Goal: among 15 crystals that contain nitrogen, one with a band gap of 1.485 eV, within 0.100 eV. I run HSE06@PBE in GPAW 26.7.0 on the candidates one after the other. Before these runs, the structures were relaxed with PBEsol. Candidates with their mean atomic mass, known in advance:

| candidate | structure | mean atomic mass (u) |
|---|---|---|
| Al7BN8 | P3m1 | 19.48 |
| ZrSi5N8 | R-3m | 24.55 |
| InAlN2 | R-3m | 42.45 |
| Sr2BN2Cl | R-3m | 41.59 |
| GaBPN | P3m1 | 31.38 |
| CdGe2SnN4 | Cm | 54.05 |
| HfSi2Ge3N8 | Pm | 40.33 |
| AlGa5N6 | Pm | 38.30 |
| MgAl2GeN4 | I-4 | 25.87 |
| KTeCN | Pbcm | 48.18 |
| MgGe2PbN4 | Cm | 54.10 |
| Ca2NF | P-3m1 | 28.29 |
| CaMg2N2 | P-3m1 | 23.34 |
| GaIn2Sb3N6 | Cm | 62.39 |
| SrCaZnN2 | Cmcm | 44.22 |

Previous results for crystals that contain nitrogen link a higher mean atomic mass with a smaller band gap in most cases, and I choose the next candidate with that in mind.

1. The first candidate is MgGe2PbN4, and its band gap comes out as 1.998 eV.
2. The result is above the target, so I picked GaIn2Sb3N6, with a higher mean atomic mass of 62.39 u. Result: 1.460 eV.

Close enough to 1.485 eV. This is the one.